This section seeks the biaxial strain in the (001) plane for which GaInS3 (C2/m) attains a volume per atom of 21.419 Å³, allowing a deviation of 0.020 Å³. The volume per atom is calculated with PBEsol using GPAW. Runs were possible at -0.5, 0, +0.5 and +1 % only, and the discussion below is confined to these settings.

As a starting point, the calculation at +1 % gives 21.868 Å³.

At +0.5 %, the calculation gives 21.714 Å³. This setting was selected because the preceding value was too high and because stretching a crystal usually gives it more volume.

Linear estimation from the two latest runs suggests a setting of about -0.46 %. The nearest available choice, -0.5 %, is calculated next and yields 21.417 Å³.

With 21.417 Å³ at -0.5 %, the target of 21.419 Å³ is met, and the search ends after three runs.